A Young's modulus of 70.85 GPa, to within 8.00 GPa, is sought among 11 crystals with the rock-salt structure. Each candidate in turn is calculated with LDA in VASP 6.6.1. The following table lists the mean nearest-neighbour distance of the candidates, drawn from calculations carried out earlier.

| candidate | mean nearest-neighbour distance (Å) |
|---|---|
| ZrSi | 2.6560 |
| CaTe | 3.1107 |
| SnSe | 2.9518 |
| MgO | 2.0809 |
| KF | 2.5844 |
| CaO | 2.3595 |
| CdSe | 2.7899 |
| LaS | 2.8853 |
| NaF | 2.2522 |
| InN | 2.3063 |
| LiF | 1.9547 |

Earlier results for crystals with the rock-salt structure show that those with a larger mean nearest-neighbour distance mostly have a lower Young's modulus. This trend, which holds for crystals with the rock-salt structure, guides the choice of candidates.

1. The search starts with SnSe, which gives 81.92 GPa.
2. The result is above the target, which points to a crystal with a larger mean nearest-neighbour distance. CaTe, whose mean nearest-neighbour distance is 3.1107 Å, gives 68.57 GPa.

The crystal sought has therefore been found, after two runs.